# Screening crystals that contain bromine for a target maximum zone-centre phonon frequency without LO shift

We have 12 crystals that contain bromine and want one whose maximum zone-centre phonon frequency without LO shift is 256.11 cm⁻¹, give or take 20.00 cm⁻¹. The maximum zone-centre phonon frequency without LO shift is calculated with VASP at the PBE+D3(BJ) level, one crystal at a time. From earlier calculations we already know the volume per atom of each candidate:

| candidate | structure | volume per atom (Å³) |
|---|---|---|
| Sb2S2IBr | Pmn2_1 | 27.441 |
| CdHgI2Br2 | Pmm2 | 36.612 |
| LiBiBr4 | R-3m | 27.425 |
| ZrTiBr2N2 | Pmm2 | 19.752 |
| LiAsBr4 | R-3m | 23.996 |
| LiScBr4 | Cmmm | 26.598 |
| Zn2PBr | P3m1 | 23.422 |
| Ti2IBrN2 | Pmm2 | 19.244 |
| CuHgBr2 | P-4m2 | 25.755 |
| Bi2IBrO2 | P4mm | 22.689 |
| ScAgBr4 | P2/m | 28.189 |
| Zn2BrN | P3m1 | 17.740 |

Among crystals that contain bromine, a larger volume per atom has mostly gone with a lower maximum zone-centre phonon frequency without LO shift in earlier results, and this helps us decide what to try next.

Our first calculation is for LiScBr4, and it gives 302.58 cm⁻¹. We are above the target, so we go to ScAgBr4, whose volume per atom is larger at 28.189 Å³. This gives 261.11 cm⁻¹. The result is near enough to 256.11 cm⁻¹, and this crystal is the one we wanted.